## On locating a prescribed density among crystals that contain hydrogen

Among 8 crystals that contain hydrogen, a crystal is sought whose density is 5.6 g/cm³, to within 0.2 g/cm³. For this purpose the density is calculated candidate by candidate with PET-OMat-S using UPET. The candidates are listed below together with their mean atomic mass, which is already known.

| candidate | mean atomic mass (u) |
|---|---|
| CaMgHN (I4_1md) | 20 |
| Na2AsH2Cl (Pm) | 26 |
| MgHCl (P6_3/mmc) | 20 |
| InHO2 (Pa-3) | 37 |
| SrMgH4 (P4/mmm) | 19 |
| SrAsH (R3m) | 55 |
| CaMgH4 (P2_1/m) | 11 |
| ZrHfH4 (C2/m) | 46 |

The selection makes use of the observation, from earlier results for crystals that contain hydrogen, that a higher mean atomic mass is mostly accompanied by a higher density.

As the first candidate, CaMgH4 is taken. Its density comes out as 1.8 g/cm³. The value is too low. The next candidate is therefore Na2AsH2Cl, whose mean atomic mass is higher, at 26 u, and for which 2.1 g/cm³ is obtained. To raise the result, a crystal with a higher mean atomic mass is required, and ZrHfH4, with 46 u, is selected. It gives 8.5 g/cm³. A straight line through the last two results places the target at a mean atomic mass of about 37 u. Of the candidates left, InHO2 comes nearest, with 37 u, and it gives 6.3 g/cm³. For a target of 5.6 g/cm³, the results and the rule of the search point to a mean atomic mass between 26 u and 37 u. None of the candidates not yet computed has a mean atomic mass in this range, and the search was therefore concluded after four runs. The closest result was that of InHO2, at 6.3 g/cm³.